## Finding the share of Y replaced by Sc at which Y4ZrHfO10 (Amm2) reaches a target lattice parameter b

We want to know at which share of Y replaced by Sc the lattice parameter b of Y4ZrHfO10 (Amm2) comes to 3.9848 Å, allowing 0.0080 Å either way. r2SCAN calculations in VASP will tell us. The settings you can choose from are 0, 25, 50, 75 and 100 %, and nothing in between can be run.

Our first run is at 100 %. The result is 3.9398 Å. With 50 %, the next run gives 4.0236 Å. This is the only direction left, because the first run used the last setting at one end of the range and its value was too low.

Fitting a straight line through the last two runs gives about 73 % for the target. The next run is therefore at 75 %, the nearest available setting, and gives 3.9824 Å. That is close enough to the target of 3.9848 Å, and we stop after three runs.